Selecting among films with (001) faces that contain platinum a crystal with a chosen surface energy

In this example we ask which of 12 films with (001) faces that contain platinum has a surface energy of 2.9 J/m², within 0.1 J/m². The surface energy is calculated for one candidate at a time, using MEAM in LAMMPS. For each candidate, the mean nearest-neighbour distance is known from earlier calculations and is shown below.

| candidate | crystal structure | film | mean nearest-neighbour distance (Å) |
|---|---|---|---|
| Cu4Pt(001) | Immm | 13.0 Å | 2.53 |
| Ni2Pt(001) | Immm | 3.9 Å | 2.39 |
| TiPt8(001) | I4/mmm | 3.9 Å | 2.69 |
| VPt2(001) | Immm | 8.4 Å | 2.68 |
| Ni3Pt2(001) | C2/m | 12.4 Å | 2.51 |
| NiPt3(001) | C2/c | 4.4 Å | 2.64 |
| Pt2Mo(001) | Immm | 16.7 Å | 2.71 |
| CoPt(001) | C2/m | 17.7 Å | 2.59 |
| PtMo(001) | Pmma | 9.8 Å | 2.72 |
| Cu5Pt(001) | P2/m | 12.5 Å | 2.55 |
| Ni3Pt(001) | C2/c | 3.7 Å | 2.46 |
| Pt(001) | fcc | 9.9 Å | 2.74 |

Among films with (001) faces that contain platinum, a larger mean nearest-neighbour distance has mostly gone together with a higher surface energy in earlier results. This helps us decide which candidate to try next.

1. A first calculation is made for CoPt(001). The result is 2.5 J/m².
2. We are below the target, so we look for a larger mean nearest-neighbour distance. The choice falls on VPt2(001), with 2.68 Å, which gives 2.9 J/m².

With this result we have found the crystal we were looking for, and no further candidates need to be examined.